At which biaxial strain in the (11-20) plane does the minimum direct gap of V2MnCoAs2 (R3m) reach 0.553 eV, within 0.010 eV? Answered by PBE+U calculations in VASP. Only -4.5, -3, -1.5 and 0 % are available as settings.

Start at 0 %, giving 0.773 eV.

Value too high at the extreme setting of the first run. That leaves settings on one side only. Next: -1.5 %, giving 0.715 eV.

A straight line through the last two results points to about -5.7 %. -4.5 % is the nearest setting and gives 0.556 eV.

This is within tolerance, and the search ends after three runs.